The aim here is to find the biaxial strain in the (001) plane at which V3GeN (Cmcm) has a density of 6.52 g/cm³, within 0.02 g/cm³. The calculations use r2SCAN in VASP. Keep in mind that results exist only at 0, +1.2, +2.4 and +3.6 %.

We start at 0 %, which gives 6.77 g/cm³. So far the result is too high. We know that stretching a crystal usually lowers its density, so the search moves to +1.2 %. That run gives 6.68 g/cm³.

The last two points, joined by a straight line, hit the target at about +3.3 %. At +3.6 %, the nearest setting on offer, the result is 6.49 g/cm³. The target lies between the results at +1.2 % and +3.6 %, so the next run is at +2.4 %, in between. It gives 6.58 g/cm³. This search has no setting that works. The target of 6.52 g/cm³ sits between the results for +2.4 % and +3.6 %, which are next to each other among the available settings, and neither is close enough. Of the two, +3.6 % comes nearest with 6.49 g/cm³. A linear interpolation gives about +3.2 % for the target.